The question is at which biaxial strain in the (0001) plane the maximum zone-centre phonon frequency without LO shift of TiSiC2 (P6_3mc) reaches 811 cm⁻¹, within 2 cm⁻¹. We answer it with PBEsol calculations in VASP. For this question, the choice is limited to -1.5, 0, +1.5 and +3 %, since those are the only settings at which runs are possible.

A first calculation at +1.5 % returns 784 cm⁻¹. This falls short of the target, but the direction of change is not yet known. A run at +3 % gives 774 cm⁻¹. A linear estimate from the last two runs puts the target near −2.5 %. We run at −1.5 %, the closest available setting, and get 811 cm⁻¹. This is acceptably close to the target of 811 cm⁻¹, so the search is complete.